Target: a lattice parameter c of 8.960 Å for Fe3Ni5 (P2/m), within 0.050 Å. The setting varied is share of Ni replaced by Au, and each run is carried out with LDA in VASP 6.6.1. Calculations can be carried out only at 0, 40, 60, 80 and 100 %, so any answer is restricted to these settings.

The search begins with a run at 60 %. The result is 8.699 Å. Too low. A single run cannot indicate the direction of change, so we try 100 % next, which gives 9.087 Å.

The last two runs, joined by a straight line, point to about 87 %. Running at the nearest available setting, 80 %, gives 8.925 Å. This meets the target of 8.960 Å within the tolerance, which concludes the search.

The table below lists every run described above, in the order in which it was carried out.

```
share replaced (%),c (Å)
60,8.699
100,9.087
80,8.925
```